The aim of this search is to find the number of layers at which the minimum direct gap of MoTe2 (R3m) reaches 0.84 eV, within 0.01 eV. Each run is an LDA calculation in FLEUR MaX-R8.1. Before these calculations, the structures had been relaxed with a different method, rVV10. Only the settings 1, 2, 3 and 4 layers can be computed.

The first run, at 2 layers, gives 0.96 eV.

The value is too high. Since one run alone does not tell which direction lowers it, a second run follows at 4 layers, giving 0.84 eV. This value matches 0.84 eV within the tolerance, which ends the search.